The question here is which of 13 crystals of space group Imm2 reaches a band gap of 1.55 eV, give or take 0.09 eV. We calculated the band gap one candidate at a time, using RPBE in GPAW. The geometries were relaxed first, using PBE, and then kept fixed for these calculations.

We already have the mean atomic mass for all candidates. It is given in the following table.

```
candidate	mean atomic mass (u)
Ga3BiSbP	95.1
LiRh3	78.9
ZrHfW2Mo2	138.2
Mg3ZnO4	25.3
In5AsP4	77.3
TiAl2Ni2W	67.2
Al5AsP4	33.4
Ga5AsP4	54.7
TiAl2Co2W	67.3
KNaLa2Ti4O12	36.2
Zn3Se2S	64.4
Ga3AsP2	57.7
GeSb2Te2Se2	104.2
```

Previous results for crystals of space group Imm2 suggest that the mean atomic mass and the band gap tend to move in opposite directions: a higher mean atomic mass mostly means a smaller band gap. We let this guide our choice.

For Ga3AsP2, our first candidate, we get a band gap of 1.22 eV. The value is below the target, so we picked Ga5AsP4, which has a lower mean atomic mass (54.7 u). Its result is 1.39 eV. That falls short of the target. Moving to a lower mean atomic mass, we tried Al5AsP4 at 33.4 u, which gives 1.52 eV. This crystal fits the target of 1.55 eV, and the search ends after three runs.